Calculations with PBEsol, performed in GPAW, are used to locate the biaxial strain in the (001) plane at which Rb2Zn3GeAs4 (C222) has an in-plane stress of 0.783 GPa, within 0.090 GPa. Calculations are available only at the following settings: -2, -1, +1 and +2 %.

The first run, at -2 %, gives -1.049 GPa.

It is well established that more stretching needs more tensile stress. As the current result was too low, the setting +1 % was the sensible next choice, and it returned 0.421 GPa.

On a linear estimate from the last two runs, the target lies near +1.7 %. The nearest setting on offer is +2 %, with a result of 0.793 GPa.

The value is acceptably close to 0.783 GPa, and no further runs are required.

The runs described above are gathered here in a single table, arranged in the order of their execution.

```
strain (%)  in-plane stress (GPa)
-2                         -1.049
1                           0.421
2                           0.793
```